**Biaxial strain in the (001) plane as a control on the density of Ti3IrSi4 (Pm)**

My aim in this section is to find the biaxial strain in the (001) plane at which Ti3IrSi4 (Pm) attains a density of 6.471 g/cm³, to within 0.008 g/cm³. The calculations were done with r2SCAN, using VASP 6.6.1. Calculations are available only at the following settings: -1.6, -0.8, 0, +0.8 and +1.6 %.

I started the search at -1.6 %, where the value comes out as 6.548 g/cm³. The search has so far produced a value that is too high. As stretching a crystal usually lowers its density, the setting to try next is -0.8 %. Its result is 6.514 g/cm³. A straight line through the last two runs reaches the target at about +0.21 %. The nearest available setting is 0 %, and there I obtain 6.475 g/cm³. The result falls within the tolerance, and three runs were enough to reach it.

All of the runs discussed so far appear in the table that follows, in the order in which I performed them.

| strain (%) | density (g/cm³) |
|---|---|
| -1.6 | 6.548 |
| -0.8 | 6.514 |
| 0 | 6.475 |